At what strain along [001] under uniaxial stress does HfO2 (P4_2/nmc) reach a mean nearest-neighbour distance of 2.0343 Å, to within 0.0009 Å? To find out, we run HSE06 calculations in VASP at several settings. The set of settings that can be run is fixed to 0, +1.5, +3 and +4.5 %.

We start at 0 % and get 2.0529 Å. With the first run at the end of the range already too high, every remaining candidate lies on one side. The workflow picks +3 % and obtains 2.0404 Å.

A straight line through the last two runs reaches the target at about +4.5 %. The nearest available setting is +4.5 %, which gives 2.0347 Å. That is close enough to 2.0343 Å, and the search ends after three runs.